At which biaxial strain in the (001) plane does the density of CsPH2O4 (P2_1/m) reach 3.16 g/cm³, within 0.01 g/cm³? Runs with PBE in VASP answer this. Only the settings -1.5, -0.75, 0, +0.75 and +1.5 % are available for calculation, and no values in between can be run.

At +0.75 %, the first calculation gives 3.08 g/cm³.

It is known that stretching a crystal usually lowers its density. Because the current value is too low, the next run used 0 % and obtained 3.11 g/cm³.

The last two runs, joined by a straight line, point to about −1.25 %. At −1.5 %, the nearest available setting, the result is 3.16 g/cm³.

Since the result is within the tolerance, the search ends.